## Search for the thickness of a film with (110) faces that yields a specified density of states near the Fermi level in AlCo (CsCl type)

Runs at different values of the thickness of a film with (110) faces were performed with LDA in CP2K in order to bring the density of states near the Fermi level of AlCo (CsCl type) to 0.55 states/eV per atom, within 0.02 states/eV per atom. The set of settings for which runs are possible is limited to 6, 8, 10 and 12 Å.

At 12 Å, a value of 0.48 states/eV per atom is obtained. A value that was too low was obtained at the extreme setting used first, so that only one side of the range was left to be searched. The calculation with 8 Å gave 0.69 states/eV per atom.

With the target between the values obtained at 8 Å and 12 Å, the next run is placed at 10 Å and gives 0.56 states/eV per atom. This result meets the target within the tolerance. The search was accordingly concluded, three runs having been made in all.